Which of 11 crystals that contain germanium has a band gap of 4.678 eV, to within 0.200 eV? To answer this, the band gap is calculated for one candidate at a time, with DD-RSH-CAM in VASP. The geometries were not relaxed with the method used here but beforehand with r2SCAN. The mean atomic mass of each candidate is known already. The values are these:

| candidate | mean atomic mass (u) |
|---|---|
| MgGeAsP (I2_12_12_1) | 50.71 |
| Ge2N2O (Cmc2_1) | 37.85 |
| MgGeAs2 (I-42d) | 61.69 |
| SiGe3O8 (Pmmm) | 31.16 |
| Ge2PN3 (P2_1) | 36.38 |
| Al2GeSe (I-42d) | 51.39 |
| MgGeP2 (I-42d) | 39.72 |
| Mg2Ge2AsP3 (C2) | 45.21 |
| Mg2Ge2As3P (C2) | 56.20 |
| Ge3SnO8 (Pmmm) | 38.72 |
| SiGeN2O (P2_1) | 28.95 |

The choice is guided by earlier results for crystals that contain germanium, in which those with a higher mean atomic mass mostly have a smaller band gap. The search begins with MgGeAsP, for which the calculation gives 1.988 eV. That is too low, so the next candidate is a crystal with a lower mean atomic mass: Ge2N2O, whose mean atomic mass is 37.85 u. It gives 5.750 eV. Assuming a straight line through the last two results gives an estimated mean atomic mass of 41.51 u. Of the candidates still open, MgGeP2, with 39.72 u, is closest. It gives 2.193 eV. As the result lies below the target, the next choice is Ge3SnO8, with a lower mean atomic mass of 38.72 u. It gives 4.708 eV. This crystal meets the requirement, and the search is complete.